Among 13 crystals of three elements, we look for one with a band gap of 4.909 eV, within 0.200 eV. Each candidate is calculated in turn with mBJ in VASP. Each crystal structure had been relaxed with PBEsol beforehand. The table below gives the known mean atomic mass of every candidate.

| candidate | structure | mean atomic mass (u) |
|---|---|---|
| MgCdS2 | Cm | 50.2 |
| TaAgO3 | R-3c | 67.4 |
| ZrHf3O8 | P-4m2 | 62.9 |
| NaHgSb | P6_3/mmc | 115.1 |
| Ru4Si3Ge | R3 | 70.1 |
| CaTeO4 | P6_222 | 38.6 |
| ZnCoF4 | Cmmm | 33.4 |
| Y3AlN4 | P-43m | 43.7 |
| W2MoSi6 | C222 | 70.2 |
| Ge5SnN8 | Pm | 42.4 |
| CdSnSe2 | R-3m | 97.3 |
| Ge3SnS4 | Pm | 58.1 |
| HfSnO4 | C2/m | 60.2 |

The choice of candidate follows a pattern seen earlier for crystals of three elements. Where the mean atomic mass is higher, the band gap is mostly smaller. First comes CdSnSe2, whose band gap is 0.400 eV. Since the value falls short of the target, MgCdS2 follows, with a lower mean atomic mass of 50.2 u. It yields 3.555 eV. This is too low, so a crystal with a lower mean atomic mass is next: CaTeO4, with 38.6 u. It gives 4.821 eV. The search stops here, since this crystal meets the requirement. It took three runs.